Finding the pressure that gives H3C4S2NO (P-1) a chosen band gap

Using r2SCAN+rVV10 in VASP 6.6.1, we look for the pressure that brings the band gap of H3C4S2NO (P-1) to 1.275 eV, within 0.010 eV. The crystal structures were relaxed beforehand with HSE06+D3, a different method from the one used for these calculations. The set of allowed settings is limited to 0, 0.5, 1 and 1.5 GPa.

At 0 GPa, the first run gives a value of 1.402 eV. The first run was made at an extreme setting, and the result was above the target. This leaves settings on one side only. We therefore try 0.5 GPa next and obtain 1.318 eV. Since the last step fell short of the target, we go on to 1 GPa. The result is 1.248 eV. Since 0.5 GPa and 1 GPa are neighbours and their results bracket 1.275 eV without either being close enough, no setting satisfies the tolerance. We report 1 GPa as the closest, with 1.248 eV, and note that linear interpolation gives about 0.81 GPa for the target.

The runs discussed above are gathered in the following table, listed in the order they were carried out.

| pressure (GPa) | band gap (eV) |
|---|---|
| 0 | 1.402 |
| 0.5 | 1.318 |
| 1 | 1.248 |